A series of PBEsol calculations in GPAW was undertaken to establish the strain along [001] under uniaxial stress at which the volume per atom of Sr3P4 (Fdd2) lies within 0.03 Å³ of 25.22 Å³. Calculations can be carried out only at the following settings: 0, +1.5, +3 and +4.5 %.

The initial run was made at +4.5 % and produced 25.82 Å³.

Because stretching a crystal usually gives it more volume, a value that is too high indicates which side of the range to pursue. The run at +3 % was chosen on that basis and yields 25.60 Å³.

A linear estimate from the last two results places the target at about +0.4 %. The run was made at 0 %, the closest setting available, and yielded 25.20 Å³.

The result is within the tolerance, so no further runs are required.